Target: a lattice parameter c of 13.8780 Å for AlGaIn2O6 (R3), within 0.0100 Å. Variable: pressure. Method: PBEsol in VASP. The settings at which a run can be performed are 0, 2, 4, 6 and 8 GPa, and no intermediate values are available.

At 0 GPa, the first calculation yields 14.0503 Å.

2 GPa is chosen next because the value so far is too high and pressure usually shortens the lattice parameters. It gives 13.9896 Å.

By a linear estimate through the last two points, the target lies at about 5.7 GPa. The next run uses 6 GPa and yields 13.8735 Å.

The result matches 13.8780 Å within the tolerance. The search ends here.